# The biaxial strain in the (001) plane at which Ta (bcc) reaches a target density

We searched for the biaxial strain in the (001) plane at which the density of Ta (bcc) equals 16.53 g/cm³ to within 0.01 g/cm³. All runs used PET-MAD-S 1.6 as implemented in UPET 0.3.1. The accessible settings are restricted to -0.5, 0, +0.5 and +1 %.

We started at +1 % and obtained 16.48 g/cm³.

So far the result is too low. It is known that stretching a crystal usually lowers its density. The search therefore moves to +0.5 %. There the value is 16.53 g/cm³.

This meets the tolerance. In total, the search required two runs.